### Screening of crystals of space group R3 for a given minimum optical phonon frequency

Task: find which of 11 crystals of space group R3 has a minimum optical phonon frequency of 119.67 cm⁻¹, within 3.00 cm⁻¹. The minimum optical phonon frequency is calculated for one candidate at a time with MACE-MPA-0 in MACE 0.3.16. The candidates and their mean nearest-neighbour distances, as obtained in earlier calculations, are listed here.

```
candidate   mean nearest-neighbour distance (Å)
La2ScInO6                                 2.176
LiCuBi2S6                                 2.483
CoNi2TeO6                                 1.992
NaLiNbSbS6                                2.493
RbLiBi2O6                                 2.186
Lu3GaO6                                   2.092
Ni4P3S5                                   2.193
GaIn6As7                                  2.618
Na3AsH6O7                                 1.459
SrSc2SnO6                                 2.115
Mg2TiSnO6                                 1.993
```

Guiding rule, from earlier results for crystals of space group R3: the mean nearest-neighbour distance and the minimum optical phonon frequency mostly move in opposite directions, so a larger mean nearest-neighbour distance points to a lower minimum optical phonon frequency.

1. The search begins with NaLiNbSbS6, for which the result is 58.81 cm⁻¹.
2. This is too low, so a crystal with a smaller mean nearest-neighbour distance is next: CoNi2TeO6, with 1.992 Å. It gives 119.94 cm⁻¹.

The search ends here with this crystal. Total: two runs.